For TiWO4 (Cmmm), we look for the strain along [010] under uniaxial stress at which the volume per atom equals 11.19 Å³ within a tolerance of 0.01 Å³. The answer is found by running PBE calculations in CP2K at several settings. Because runs are possible only at 0, +0.8, +1.6 and +2.4 %, any setting outside this list lies beyond what the data set can address.

A first calculation at 0 % returns 11.01 Å³. The result up to here was too low. Given that stretching a crystal usually gives it more volume, the appropriate next setting was +1.6 %, and it gave 11.13 Å³. A straight line through the last two runs reaches the target at about +2.40 %. The nearest available setting is +2.4 %, and the run there gives 11.19 Å³. The result falls within the tolerance around the target 11.19 Å³, which ended the search after three runs.

For reference, the following table gives each of these runs in the sequence in which they were performed.

```
strain (%)  volume per atom (Å³)
0                          11.01
1.6                        11.13
2.4                        11.19
```